# Adjusting biaxial strain in the (0001) plane to set the in-plane stress of AlBN2 (R3m)

Target: an in-plane stress of 5.779 GPa (tolerance 1.000 GPa) for AlBN2 (R3m), adjusted through the biaxial strain in the (0001) plane. Method: PBEsol, VASP 6.6.1. Within this data set, the setting takes the values -2, -1, +1 and +2 % only.

At +2 %, the first calculation yields 10.617 GPa. The value obtained so far is too high, and more stretching needs more tensile stress. The search therefore moved to -1 %, where the result is -6.053 GPa. A straight line through the last two runs reaches the target at about +1.1 %. The nearest available setting is +1 %, which gives 5.544 GPa. The result agrees with the target of 5.779 GPa within the tolerance, so no further runs were made.